Question: at which biaxial strain in the (010) plane does the in-plane stress of TiWO4 (Cmmm) reach 9.417 GPa, within 1.000 GPa? We answer this with revPBE calculations in SIESTA 5.4.2. Runs can be done at -2, -1, +1 and +2 % and nowhere else. Any answer has to come from one of these settings.

Starting point: -2 %. This gives -13.004 GPa. So far the result is too low. From physics, more stretching needs more tensile stress. The next setting is chosen on the side this points to. -1 % gives -6.130 GPa.

A straight line through the last two runs reaches the target at about +1.3 %. The nearest available setting is +1 %, which gives 5.356 GPa. From a linear estimate, the target lies at about +1.7 %. We pick +2 %, the nearest available setting, and get 10.091 GPa. That is within the tolerance of the target. The search ends here.